## Finding the biaxial strain in the (0001) plane at which HgGeS (P3m1) reaches a target density

The question here is the biaxial strain in the (0001) plane at which the density of HgGeS (P3m1) comes to 6.346 g/cm³, within 0.005 g/cm³. It is answered by calculations with rVV10 in the unnamed plane-wave code. Calculations can be done at -1.2, 0, +1.2 and +2.4 % and at no other setting.

The first value, obtained at +2.4 %, is 6.337 g/cm³.

It is known that stretching a crystal usually lowers its density. With the current value too low, the search continues at +1.2 %, which yields 6.349 g/cm³.

This agrees with 6.346 g/cm³ to within the tolerance, and the search is complete.

Between the runs, an interpolation gives about +1.50 % as the setting for exactly 6.346 g/cm³.